We seek the share of In replaced by Sn at which In (I4/mmm) has a volume per atom of 26.449 Å³, within 0.060 Å³. The answer comes from r2SCAN calculations in the unnamed plane-wave code. We can compute results at 0, 25, 50, 75 and 100 %, and at no other setting.

First, a run at 0 %. It gives 26.314 Å³.

The search started from an extreme setting. That run gave a value that was too low. All remaining settings therefore lie on one side. The next choice was 25 %, which gave 26.600 Å³.

Two neighbouring settings, 0 % and 25 %, bracket the target of 26.449 Å³. Their results both fall outside the tolerance. No other settings lie between them. The best is 0 %, with 26.314 Å³. Interpolating in a straight line gives about 12 %.